**Search among crystals of space group I4mm for a target volume per atom**

Among 8 crystals of space group I4mm, one with a volume per atom of 13.3 Å³ is sought. The tolerance is 0.2 Å³. Calculations use MACE-MPA-0 in MACE and cover one candidate per run.

The candidates and their known mean atomic masses are as follows.

| candidate | mean atomic mass (u) |
|---|---|
| Ba2ZrNb3Pb2O12 | 62.5 |
| TiAl2Co2 | 43.9 |
| SnPb2TeSe2 | 136.4 |
| YScInN3 | 48.5 |
| HfTiSn2O6 | 56.0 |
| YScAlN3 | 33.8 |
| InCu2Au2Sb | 126.3 |
| YScGaN3 | 40.9 |

Earlier results for crystals of space group I4mm show a trend. Those with a higher mean atomic mass mostly have a larger volume per atom. This guides the choice of candidates.

1. The first calculation is for YScAlN3. The result is 12.0 Å³.
2. Too low. The next pick is TiAl2Co2, whose mean atomic mass is higher, at 43.9 u. It gives 13.0 Å³.
3. By a straight line through the last two points, the target needs a mean atomic mass of about 46.9 u. Of the remaining crystals, YScInN3 is closest with 48.5 u. It yields 13.2 Å³.

This crystal is the one sought. The search ends after three runs.